This search goes through 10 crystals that contain silver looking for a maximum instantaneous d-shell moment of 1.848 μB within 0.070 μB. The maximum instantaneous d-shell moment of each candidate comes from a separate PBEsol+DMFT calculation in w2dynamics 1.1.5 on the bands of Quantum ESPRESSO 7.5. We started from structures that had been relaxed with PBEsol. DMFT describes the paramagnet at 600 K. For reference, the candidates and their maximum lasting d-shell moments from earlier calculations are:

```
candidate	structure	max. lasting moment of a d shell (μB)
CoAg2GeSe4	Pmn2_1	2.761
Mn2GaAgTe4	I-42m	4.267
GaFe2AgTe4	Aem2	2.719
VAg4	C2/m	3.309
GaFe2AgTe4	P1	2.737
TiNb2Co4Ag	R-3m	0.542
NiAg	P4/mmm	0.437
AgRu	P4/mmm	0.447
Ti2NbCo4Ag	P2/m	0.429
HfTiAg3	P4mm	0.558
```

In earlier results for crystals that contain silver, the maximum instantaneous d-shell moment was mostly larger where the maximum lasting d-shell moment was larger. We use that to pick the next candidate.

Our first calculation is for AgRu, with a result of 1.643 μB. Below target. Going to a larger maximum lasting d-shell moment, we calculate HfTiAg3 (0.558 μB) and get 1.763 μB. We need to go up, so we try GaFe2AgTe4 (Aem2), whose maximum lasting d-shell moment of 2.719 μB is larger. The calculation gives 2.861 μB. The search ends here without a match. Based on the results so far and the rule that guided the search, the wanted crystal should have a maximum lasting d-shell moment between 0.558 μB and 2.719 μB, but none of the untried candidates falls in that range. The closest result came from HfTiAg3, at 1.763 μB.